The question is at which biaxial strain in the (010) plane the minimum direct gap of Zr2SiGeO8 (Pmmm) comes to 1.487 eV, within 0.006 eV. It is settled by PBEsol calculations run in VASP 6.6.1. Runs are possible only at -1.5, -1, -0.5 and 0 %.

Starting at 0 %: 1.383 eV. First run at an end of the range: too low. Remaining settings all lie on one side, and -0.5 % is next, with 1.443 eV.

A linear estimate from the last two runs points to about -0.87 %. The closest available setting, -1 %, gives 1.486 eV. This is within the tolerance, so the search ends.